Question: which of 10 films with (11-20) faces that contain phosphorus has an electron affinity of 3.368 eV, within 0.030 eV? We calculate the electron affinity with HSE06@PBE in GPAW 26.7.0, one candidate at a time. All structures were first relaxed with PBE. The calculations here then started from them.

For every candidate, the band gap is available from earlier calculations. They are listed below.

```json
[
  {"candidate": "Mg2PBr(11-20)", "crystal structure": "R3m", "film": "16.9 Å", "band gap (eV)": 1.591},
  {"candidate": "AlGaIn2P4(11-20)", "crystal structure": "P3m1", "film": "10.1 Å", "band gap (eV)": 2.172},
  {"candidate": "GaInAsP(11-20)", "crystal structure": "R3m", "film": "6.2 Å", "band gap (eV)": 1.112},
  {"candidate": "AlB2AsP2(11-20)", "crystal structure": "P3m1", "film": "8.7 Å", "band gap (eV)": 1.215},
  {"candidate": "InP(11-20)", "crystal structure": "wurtzite", "film": "6.3 Å", "band gap (eV)": 1.890},
  {"candidate": "Ga2AsP(11-20)", "crystal structure": "R3m", "film": "6.0 Å", "band gap (eV)": 1.008},
  {"candidate": "B2PN(11-20)", "crystal structure": "P3m1", "film": "5.8 Å", "band gap (eV)": 1.605},
  {"candidate": "Al2GaP3(11-20)", "crystal structure": "P3m1", "film": "7.8 Å", "band gap (eV)": 2.104},
  {"candidate": "Al2SbP(11-20)", "crystal structure": "R3m", "film": "4.1 Å", "band gap (eV)": 2.533},
  {"candidate": "InBSbP(11-20)", "crystal structure": "P3m1", "film": "3.9 Å", "band gap (eV)": 1.459}
]
```

For films with (11-20) faces that contain phosphorus, earlier results point one way: a larger band gap mostly comes with a smaller electron affinity. The choice of candidate follows this.

We start with AlB2AsP2(11-20), which gives 4.348 eV. Above target. Next is Al2SbP(11-20), with a larger band gap of 2.533 eV. Result: 3.382 eV. That settles it. This crystal is the one looked for.